The bulk modulus of Mg2Si (antifluorite) depends on the share of Mg replaced by Ca. We seek the setting that gives 54.74 GPa, within 0.90 GPa, using calculations with PBE in VASP. The admissible settings for a run are 0, 12.5, 50, 75 and 100 %. No other values can be treated.

The calculation at 12.5 %, our starting point, gives 51.03 GPa. This value is too low. One run alone cannot show which way to go, so we next calculate at 50 %, with the result 43.78 GPa. The last step went in the wrong direction, so the next run is made on the other side, at 0 %. It gives 54.77 GPa. The value 54.77 GPa, found at 0 %, satisfies the condition, and the search is complete after three runs. By interpolation between the runs, a value of precisely 54.74 GPa would be expected at about 0.1 %.